This run series determines the strain along [001] under uniaxial stress at which the mean nearest-neighbour distance of B2PN (Cm) reaches 1.6177 Å, within 0.0006 Å. Each run is a PBE+D3(BJ) calculation in Quantum ESPRESSO. Runs are possible only at the following settings: -2.4, -1.2, 0, +1.2 and +2.4 %.

The first run is at 0 %. It gives 1.6103 Å.

The value so far is too low. Since stretching a crystal usually moves its atoms apart, the next setting is taken from the side this points to. That setting is +2.4 %. It gives 1.6176 Å. The result matches the target of 1.6177 Å within the tolerance. No further runs are needed.